LDA calculations in SIESTA are used to find the biaxial strain in the (001) plane at which Ni2Cu3 (C2/m) has a density of 9.7 g/cm³, to within 0.1 g/cm³. Runs are limited to -4.5, -3, -1.5 and 0 %.

Initial setting -4.5 % gives 10.1 g/cm³.

So far the result is too high. Because stretching a crystal usually lowers its density, the search moves to -1.5 %. The result there is 9.9 g/cm³.

The last step moved toward the target but fell short, so 0 % is next. It gives 9.7 g/cm³.

This meets the target: 0 %, with 9.7 g/cm³.

The runs described so far, in the order they were made:

```
strain (%)  density (g/cm³)
-4.5                   10.1
-1.5                    9.9
0                       9.7
```